Among 13 crystals of space group Pmn2_1 that contain oxygen, which one reaches a density of 10.31 g/cm³, within 0.20 g/cm³? Calculations with r2SCAN in the unnamed plane-wave code go through them one at a time. For every candidate, the mean atomic mass is known in advance, as the table shows.

```
candidate  mean atomic mass (u)
YScO3                      36.4
Zr2SO3                     43.8
YHO2                       30.5
Li3VO4                     17.0
LuHO2                      52.0
ZnCdO2                     52.4
SrIr2PbO6                  77.5
ScInO3                     41.6
TiVO4                      27.1
AlHO2                      15.0
LuTaO4                     70.0
TaVO5                      44.6
ZrTiO4                     33.8
```

For crystals of space group Pmn2_1 that contain oxygen, earlier data suggest the mean atomic mass and the density mostly rise together: a higher mean atomic mass usually means a higher density. This steers the search.

Candidate one is TiVO4, and it gives 4.11 g/cm³. Since the value falls short, we turn to SrIr2PbO6, with a higher mean atomic mass of 77.5 u. The result is 10.42 g/cm³. This crystal fits the target, and the search ends here.